We look for a crystal with a density of 4.4 g/cm³, within 0.2 g/cm³. There are 12 crystals that contain germanium to choose from. Each candidate is calculated on its own, with PW91 in GPAW 26.7.0.

For every candidate, the mean atomic mass is known in advance. Here it is.

| candidate | structure | mean atomic mass (u) |
|---|---|---|
| TaVGe2 | Pmm2 | 94.3 |
| CoGe | CsCl type | 65.8 |
| Ti4Al3Si4Ge | C2 | 38.1 |
| Si3Ge4Sn | P-43m | 61.7 |
| SiGeO4 | I-4 | 27.5 |
| Ti4AlSi4Ge3 | C2 | 45.7 |
| ScTaGe2O6 | Fm-3m | 46.7 |
| Ti2AlSi2Ge | C2 | 41.9 |
| NbSiGeC | R3m | 51.4 |
| Si3Ge | R3m | 39.2 |
| Cs2GeCl6 | Fm-3m | 61.2 |
| GeO2 | P3_121 | 34.9 |

Which candidate comes next? For crystals that contain germanium, earlier results help. A higher mean atomic mass there mostly means a higher density.

The first candidate is TaVGe2. The calculation gives 9.8 g/cm³. Too high. We move to a lower mean atomic mass and choose NbSiGeC, whose mean atomic mass is 51.4 u. The result is 5.0 g/cm³. The linear estimate for the mean atomic mass is about 46.0 u. No crystal left matches it exactly. Ti4AlSi4Ge3 comes closest with 45.7 u and gives 5.0 g/cm³. The result is too high. Next comes a crystal with a lower mean atomic mass. We take Ti2AlSi2Ge (41.9 u) and get 4.5 g/cm³. The search ends here, after four runs. This is the crystal we looked for.